Calculations with PBE+D3(BJ), performed in Quantum ESPRESSO 7.5, are used to determine the biaxial strain in the (0001) plane at which the phonon-limited hole mobility at 300 K normal to the strained plane of SnSeS (P3m1) equals 69.73 cm²/(V s) to within 4.00 cm²/(V s). For the mobility, the bands were fitted to HSE06 in VASP, and the electron–phonon couplings come from a GGA in Quantum ESPRESSO. Calculations are available only at the following settings: 0, +1, +2 and +3 %.

The initial setting is 0 %. This gives 23.44 cm²/(V s).

The initial calculation was made at an extreme setting and produced a value below the target. This leaves only settings on one side, and the search proceeds to +2 %, for which the result is 85.77 cm²/(V s).

With the target bracketed by the runs at 0 % and +2 %, the calculation is repeated at +1 %, which lies in between, and gives 68.99 cm²/(V s).

With this result inside the tolerance, the search is complete after three runs.

Exactly 69.73 cm²/(V s) would, by interpolation between the runs, correspond to a setting of about +1.04 %.

The complete set of runs, arranged in the order in which they were made, is given in the table below.

```
strain (%)	phonon-limited hole mobility at 300 K normal to the strained plane (cm²/(V s))
0	23.44
2	85.77
1	68.99
```